### Choosing the biaxial strain in its plane that gives In2Te3 (single layer) its target work function

We seek the biaxial strain in its plane at which In2Te3 (single layer) has a work function of 5.599 eV (tolerance 0.007 eV). The work function is calculated with LDA, using the unnamed code. The runs are restricted to 0, +0.75, +1.5 and +2.25 %, and no other settings are available.

Starting at 0 %, the calculation gives 5.503 eV.

Since the first run was already at an end of the range and came out too low, all remaining settings lie on one side. +1.5 % is next and gives 5.594 eV. This falls within the tolerance, which ends the search.